**Finding a crystal with the right transverse speed of sound among crystals that contain vanadium**

We want to find, among 11 crystals that contain vanadium, a crystal with a transverse speed of sound of 3.63 km/s, allowing 0.06 km/s either way. The transverse speed of sound is calculated for one candidate after another with CHGNet 0.3.0 in the chgnet package. Here is the mean atomic mass of each candidate, known before the search begins.

| candidate | mean atomic mass (u) |
|---|---|
| Ti2NbVO8 (Immm) | 30.63 |
| Cs2KScV2O8 (P3m1) | 41.41 |
| Ba2VBiO6 (P4/mmm) | 63.06 |
| Ca2VSbO6 (P2_1/c) | 34.89 |
| NbVIr2O8 (Immm) | 54.69 |
| NbVIn2O8 (P2) | 41.79 |
| Na2VOsO6 (R-3) | 38.31 |
| V3GeS4O (P-6m2) | 41.08 |
| VGaO4 (Cmmm) | 30.78 |
| Cs3ScV2O8 (P-3m1) | 48.11 |
| VPbNO2 (P4/mmm) | 60.83 |

Earlier results tell us something helpful about crystals that contain vanadium: those with a higher mean atomic mass mostly have a lower transverse speed of sound. We let this guide the search.

1. First up is Ca2VSbO6, for which we obtain 3.42 km/s.
2. Since the value falls short, we look for a lower mean atomic mass. VGaO4 has 30.78 u, and its result is 3.58 km/s.

We are now close enough to the target of 3.63 km/s, and this crystal is the one we wanted.